## Reaching a chosen in-plane stress in Ba3Zr2HfO9 (Cmmm) by adjusting biaxial strain in the (001) plane

We want to find the biaxial strain in the (001) plane at which Ba3Zr2HfO9 (Cmmm) attains an in-plane stress of −1.660 GPa, to within 0.400 GPa. This is done with a series of calculations using PET-OMAD-S in UPET. In answering it, we can draw only on calculations at -1, -0.5, +0.5 and +1 %, the settings at which runs are possible.

The first run, at −1 %, gives −3.703 GPa. The result up to this point is too low. It is known that more stretching needs more tensile stress, so the setting has to be shifted accordingly, and with −0.5 % the calculation gives −1.808 GPa. This meets the target of −1.660 GPa within the tolerance, and so the search is finished.